Which of 14 crystals that contain niobium has a maximum zone-centre phonon frequency without LO shift of 402 cm⁻¹, within 20 cm⁻¹? We calculate the maximum zone-centre phonon frequency without LO shift for one candidate at a time, with PBE in VASP.

Below is the volume per atom of each candidate, as found in earlier calculations.

| candidate | structure | volume per atom (Å³) |
|---|---|---|
| TaNbCu2O6 | R3 | 11.303 |
| NbVPC | R3m | 12.622 |
| NbBiO4 | Cmmm | 14.454 |
| Ta2Nb3N5 | C2 | 10.937 |
| NbCu | NiAs type | 16.638 |
| Hf5NbC6 | C2/m | 12.297 |
| Ta2NbSi6 | C222 | 14.680 |
| Li2TaNbO6 | Amm2 | 14.368 |
| LaNbO4 | P-4m2 | 12.832 |
| NbAlSn2O6 | P4/mmm | 12.296 |
| Nb3Al8 | C2/m | 16.204 |
| NbWSi4 | Cmmm | 14.197 |
| NbWMo2 | Heusler | 16.348 |
| Ba3MgNb2O9 | P-3m1 | 14.084 |

Earlier results for crystals that contain niobium show a pattern. Those with a larger volume per atom mostly have a lower maximum zone-centre phonon frequency without LO shift. We use this to choose the next candidate. First we calculate NbBiO4. Its maximum zone-centre phonon frequency without LO shift is 714 cm⁻¹. Too high. We need a larger volume per atom, so we take NbWMo2 (16.348 Å³). It gives 243 cm⁻¹. The straight line through the last two results reaches the target at a volume per atom of about 15.709 Å³, and Nb3Al8 (16.204 Å³) is closest among those left. It gives 344 cm⁻¹. This is too low. So we pick a crystal with a smaller volume per atom: Ta2NbSi6, with 14.680 Å³. It gives 397 cm⁻¹. It is within the tolerance, so the search ends with this crystal.